Point defects in crystals that contain gallium screened for maximum gap near the Fermi level

This section searches 11 point defects in crystals that contain gallium for a maximum gap near the Fermi level of 1.4 eV, within 0.1 eV. Calculations are done individually with the unnamed code, using r2SCAN. Values of distance to the site's neighbours for each candidate, from earlier calculations, are listed below.

```
candidate     crystal structure                      defect  mean distance to neighbours (Å)
GaIn2P3                    Imm2  Ge-doped, cell of 30 atoms                             2.43
Al2Ga2GeO8                 C2/m   F-doped, cell of 26 atoms                             2.13
Al2GaInN4                    Cm  Si-doped, cell of 32 atoms                             1.80
Ga2O3                      C2/m   N-doped, cell of 30 atoms                             1.94
Ga3As2P                   I-4m2   C-doped, cell of 30 atoms                             2.02
ZnGa2O4                  spinel   B-doped, cell of 56 atoms                             1.57
Ga7InAs8                     Cm  Se-doped, cell of 32 atoms                             2.60
GaP                 zinc blende                    6.25% Ge                             2.39
AlGaIn2As2P2               Fmm2  Pb-doped, cell of 32 atoms                             2.73
Ga2SbAs                    Pmm2                    16.7% Sn                             2.61
ScGa5N6                      R3   P-doped, cell of 24 atoms                             2.25
```

The selection uses a trend from earlier results for point defects in crystals that contain gallium: where the distance to the site's neighbours is larger, the maximum gap near the Fermi level is mostly smaller.

The first candidate is Se-doped Ga7InAs8. Its maximum gap near the Fermi level comes out as 0.6 eV. Since the value is below the target, P-doped ScGa5N6 is chosen next for its smaller distance to the site's neighbours of 2.25 Å. It yields 2.1 eV. Since the value is above the target, Ge-doped GaIn2P3 is chosen next for its larger distance to the site's neighbours of 2.43 Å. It yields 1.0 eV. The linear estimate is a distance to the site's neighbours of about 2.36 Å. Among the candidates not yet calculated, GaP with 6.25% Ge is closest with 2.39 Å. It gives 1.4 eV. This is the required crystal. The search is complete after four runs.